# Screening crystals of space group Pmmm for a given density of states near the Fermi level

Using TPSS in VASP, we calculate the density of states near the Fermi level of 13 crystals of space group Pmmm one by one until a value of 1.02 states/eV per atom, within 0.03 states/eV per atom, is found. Prior to these calculations, the structures were relaxed with PBEsol.

The candidates and their known mean atomic mass are as follows.

| candidate | mean atomic mass (u) |
|---|---|
| Ti2SiGe | 49.11 |
| CoRuWMo | 109.95 |
| ZnGeB4 | 30.21 |
| MnFe2Ni2Pt3 | 108.66 |
| ZnSnB4 | 37.89 |
| MnFeNiPt | 91.14 |
| MnNiPdPt | 103.78 |
| Fe2Ni2CuPt3 | 109.73 |
| ZrTiSiGe | 59.95 |
| ZnPbB4 | 52.64 |
| PdPt3 | 172.91 |
| MnFePdPt | 103.07 |
| Fe2Ni2PdPt3 | 115.09 |

Earlier results for crystals of space group Pmmm show that those with a higher mean atomic mass mostly have a higher density of states near the Fermi level. This guides the choice of candidates.

For PdPt3, the first candidate, the density of states near the Fermi level comes out as 1.77 states/eV per atom. Since the result exceeds the target, the next candidate has a lower mean atomic mass. This is MnFePdPt (103.07 u), which gives 1.03 states/eV per atom. This crystal meets the target, and no further candidates are examined.